# Selecting a crystal from films that contain phosphorus by its surface energy

The task is to find, among 12 films that contain phosphorus, a crystal with a surface energy of 0.74 J/m² to within 0.01 J/m². Each candidate is calculated in turn with PBE in VASP.

Earlier calculations provide the mean nearest-neighbour distance for every candidate, as summarised below.

```
candidate         crystal structure    film  mean nearest-neighbour distance (Å)
AlGa2P3(100)                 Cmc2_1   5.8 Å                               2.3495
AlP(110)                zinc blende  17.5 Å                               2.3650
B2SbP(11-20)                   P3m1   8.7 Å                               2.0053
Ga6AsP5(100)                     C2  11.8 Å                               2.3727
Ca4AsPI2(010)                  C2/m   8.7 Å                               2.9025
InP(10-10)                NiAs type  10.1 Å                               2.7533
Al2Ga3AsP4(100)                Imm2   7.9 Å                               2.3640
WP2(100)                     Cmc2_1   9.6 Å                               2.2768
AlGa2As2P(11-20)               P3m1   8.0 Å                               2.4113
KMnP(100)                    P4/nmm   7.6 Å                               2.5857
In5SbAsP3(11-20)                R3m   6.5 Å                               2.6161
Al2Ga3As3P2(100)               Imm2   8.0 Å                               2.3921
```

Earlier results for films that contain phosphorus show that those with a larger mean nearest-neighbour distance mostly have a lower surface energy, and this guided the choice of candidates. The search starts with InP(10-10), for which the surface energy is 0.55 J/m². To raise the result, we choose a crystal with a smaller mean nearest-neighbour distance, In5SbAsP3(11-20) at 2.6161 Å, which gives 0.48 J/m². The result for In5SbAsP3(11-20) runs against the rule of thumb and away from the target, indicating that the mean nearest-neighbour distance does not fully determine it. The search proceeds. To raise the result, we choose a crystal with a smaller mean nearest-neighbour distance, AlGa2As2P(11-20) at 2.4113 Å, which gives 0.64 J/m². Following a linear estimate of about 2.2833 Å for the mean nearest-neighbour distance, we choose WP2(100), the closest remaining candidate at 2.2768 Å, and obtain 2.33 J/m². From the last two results, a linear estimate suggests a mean nearest-neighbour distance of about 2.4033 Å. Among the remaining crystals, Al2Ga3As3P2(100) (2.3921 Å) lies nearest and gives 0.68 J/m². A linear estimate from the last two results places the target near a mean nearest-neighbour distance of 2.3879 Å, so we take Ga6AsP5(100), the closest remaining candidate at 2.3727 Å, which yields 0.74 J/m². Its value matches the target of 0.74 J/m² within the tolerance, so this crystal is the one the search was looking for.